Calculations with PBEsol in Quantum ESPRESSO determine the biaxial strain in the (010) plane that brings the density of Sb2O3 (Pccn) to 5.92 g/cm³ within 0.01 g/cm³. Of all settings, only -0.5, 0, +0.5 and +1 % can be used for runs.

Run 1 at +0.5 %: 5.83 g/cm³. The result is too low, and stretching a crystal usually lowers its density. The search therefore continues with -0.5 %, giving 5.94 g/cm³. The runs at -0.5 % and +0.5 % bracket the target. Next, 0 % between them, giving 5.88 g/cm³. No setting meets the target of 5.92 g/cm³. The neighbouring settings -0.5 % and 0 % bracket it, but neither is within tolerance. Closest is -0.5 % with 5.94 g/cm³. A linear interpolation reaches the target at about -0.33 %.

The table lists every run in the order performed.

```
strain (%)  density (g/cm³)
0.5                    5.83
-0.5                   5.94
0                      5.88
```